Sought: the pressure at which the density of LaYO3 (P3m1) reaches 6.25 g/cm³, within 0.01 g/cm³. This is answered by calculations with PBE in CP2K 2026.2. Runs are restricted to the settings 0, 1.5, 3 and 6 GPa.

A first run at 0 GPa gives 5.97 g/cm³. The value so far is too low. Since pressure raises the density, 1.5 GPa was run next. It gave 6.04 g/cm³. A straight line through the last two runs reaches the target at about 6.0 GPa. The nearest available setting, 6 GPa, gives 6.25 g/cm³. This is close enough to the target. The search was completed in three runs.